### Tuning the lattice parameter b of Sc2Al2GaInN6 (C2) by pressure

For Sc2Al2GaInN6 (C2), the pressure is sought at which the lattice parameter b equals 9.058 Å within a tolerance of 0.010 Å. The calculations use PBEsol in VASP. At settings other than 0, 4, 8 and 16 GPa, no runs could be done.

A first run is made at 16 GPa. It gives 8.971 Å.

The current result is too low, and pressure usually shortens the lattice parameters. This fixes the side on which the next setting is chosen. At 8 GPa the calculation gives 9.061 Å.

This lies within the tolerance, and the search ends after two runs.